Progress report: searching crystals of four elements for a given maximum zone-centre phonon frequency without LO shift

My aim is a crystal among 14 crystals of four elements with a maximum zone-centre phonon frequency without LO shift of 278 cm⁻¹, give or take 20 cm⁻¹. I run PET-OMat-S calculations in UPET for one candidate after another.

For each candidate, the volume per atom from earlier calculations is listed below.

| candidate | volume per atom (Å³) |
|---|---|
| NaAl2AgTe4 (I-4) | 33.234 |
| Sc2SnPbO6 (P4/mmm) | 13.784 |
| Co2Pd2PtSi5 (P4mm) | 12.913 |
| YScAlN3 (C2/m) | 11.647 |
| TaCo3Ni3Mo (Pm) | 11.863 |
| ZrTi2Nb2N5 (Cm) | 10.746 |
| SrCdSn2P4 (I-4) | 28.873 |
| InAgAuPd (P3m1) | 18.735 |
| AlCdSbSe (R3m) | 29.924 |
| Mg4Cd4Te7Se (P3m1) | 34.531 |
| Hf2MoGeO8 (Pmm2) | 10.821 |
| ScAl3Ga2N6 (P3m1) | 11.651 |
| MgPb2Se2S (P-3m1) | 25.944 |
| Li2InPTe (P4/mmm) | 21.951 |

Earlier results for crystals of four elements indicate that the maximum zone-centre phonon frequency without LO shift tends to be lower when the volume per atom is larger, so I chose candidates with this in mind.

Starting with SrCdSn2P4, I get 325 cm⁻¹ for the maximum zone-centre phonon frequency without LO shift.

Above target, so the next candidate is AlCdSbSe, with a larger volume per atom of 29.924 Å³. It gives 329 cm⁻¹.

For AlCdSbSe the value moved the wrong way, contrary to what the rule of thumb suggests. So the volume per atom does not decide everything, and I carry on. Since the result is too high, I moved to NaAl2AgTe4, whose volume per atom is larger at 33.234 Å³. The result is 307 cm⁻¹.

Since the result is too high, I moved to Mg4Cd4Te7Se, whose volume per atom is larger at 34.531 Å³. The result is 258 cm⁻¹.

This crystal is the one that matches the target of 278 cm⁻¹, so the search is complete.